To find a crystal with a minimum direct gap of 1.8 eV (within 0.2 eV) among 17 crystals of three elements, I ran PBE+SOC calculations in SIESTA, one candidate after another. The structures had already been relaxed with PBEsol before any of these calculations. The mean atomic mass of each candidate, which was already available, is shown in the table that follows.

| candidate | mean atomic mass (u) |
|---|---|
| Ba3Zr2S7 (I4/mmm) | 68.2 |
| TiSi2O6 (C2) | 22.2 |
| In4SeS3 (Pm) | 79.3 |
| GaInP2 (P-4m2) | 61.6 |
| Ga2InP3 (I-4m2) | 57.9 |
| InAlN2 (R3m) | 42.5 |
| NaZnAs (P4/nmm) | 54.4 |
| CdSnSe2 (R3m) | 97.3 |
| Bi2SO2 (I4/mmm) | 96.4 |
| Al4SeS3 (Pm) | 35.4 |
| Ga2AsP (P3m1) | 61.3 |
| KAlO2 (Fd-3m) | 24.5 |
| Sn4Se3S (P4/mmm) | 93.0 |
| Si2GeO6 (C2) | 25.0 |
| NaInO2 (R-3m) | 42.5 |
| InAgO2 (R-3m) | 63.7 |
| AlInP2 (R3m) | 50.9 |

Within crystals of three elements, earlier results point to a smaller minimum direct gap for those with a higher mean atomic mass in most cases, so I used that as a guide.

For NaZnAs, the first candidate, the minimum direct gap came out as 0.4 eV. With the result too low, I turned to KAlO2, which has a lower mean atomic mass (24.5 u), and obtained 3.0 eV. Going by a straight line through the last two results, the target should lie at a mean atomic mass near 38.3 u. I chose Al4SeS3 (35.4 u), the closest of those not yet tried, and got 1.9 eV. So this is the crystal in question, and the search ended after three runs.